### Finding the pressure that gives Pb2SeS (R-3m) the wanted lattice parameter a

We looked for the pressure at which the lattice parameter a of Pb2SeS (R-3m) comes to 4.1786 Å, give or take 0.0050 Å. All runs were done with PBEsol in ABINIT 10.8.3. We only have calculations at 0, 1.5, 3 and 4.5 GPa, so those are the settings to choose from.

The first run, at 4.5 GPa, gives 4.1510 Å. The value so far is too low. Since pressure usually shortens the lattice parameters, the next setting to try is 3 GPa, which gives 4.1791 Å. That counts as a match for the target, and the search ends here after two runs.